Calculations with r2SCAN+D3(BJ) in VASP 6.6.1 were made one candidate at a time to find which of 14 sheets that contain selenium had a minimum direct gap of 0.604 eV, with a tolerance of 0.050 eV. Previous calculations supplied the mean nearest-neighbour distance of all candidates, which are set out in the following table.

```
candidate,form,mean nearest-neighbour distance (Å)
ZrPtSe2S2,4 layers,2.4770
Zr2Se3S,3 layers,2.6246
BiSbSe3,"turned 180°, Se over a deeper Se",2.8545
Mo4Se5S3,2 layers,2.4519
AgBiP2Se6,single layer,2.3255
WMo3Se4S4,2 layers,2.4438
Ga4SeS3,single layer,2.3475
SnSe2,2 layers,2.7122
Sb6Te7Se2,2 layers,2.9133
W2SeS3,2 layers,2.4238
HfSnSe2S2,2 layers,2.5973
ZrTi2Sn2Se10,single layer,2.6096
ZrSeS,5 layers,2.6052
W2MoSe3S3,2 layers,2.4410
```

In choosing among the candidates, use was made of earlier results for sheets that contain selenium: those with a larger mean nearest-neighbour distance had mostly shown a smaller minimum direct gap. For WMo3Se4S4, the first candidate, the minimum direct gap was 1.130 eV. Too high a value led to HfSnSe2S2, whose mean nearest-neighbour distance of 2.5973 Å was larger. The calculation gave 1.087 eV. Since the result was too high, the search moved to SnSe2, a crystal with a larger mean nearest-neighbour distance of 2.7122 Å. Its value was 1.319 eV. With SnSe2, the search moved away from the target, contrary to the rule of thumb. The mean nearest-neighbour distance clearly did not account for everything, and the search continued. As the value was above the target, Sb6Te7Se2 was calculated next, having a larger mean nearest-neighbour distance, 2.9133 Å. It gave 0.619 eV. This crystal was therefore the one sought, and the search ended after four runs.